Target lattice parameter c of WSi2 (I4/mmm) and the corresponding share of Si replaced by Cr

The question is at which share of Si replaced by Cr the lattice parameter c of WSi2 (I4/mmm) comes to 7.961 Å, within 0.008 Å. It was answered by calculations with OFR2 using VASP. Runs are restricted to the settings 0, 5.56, 10 and 25 %.

The first run, at 0 %, gave 7.802 Å. Since the first run, at the outermost setting, gave too low a value, only one direction was left open. Accordingly, 5.56 % was examined next, and 7.858 Å was obtained. According to a straight line through the two latest results, the target lies at about 15.8 %. At 10 %, the nearest possible setting, 7.887 Å was obtained. A straight line through the last two runs reaches the target at about 21.3 %. The nearest available setting, 25 %, gave 7.962 Å. With this, the target was reached to within the tolerance after four runs in total.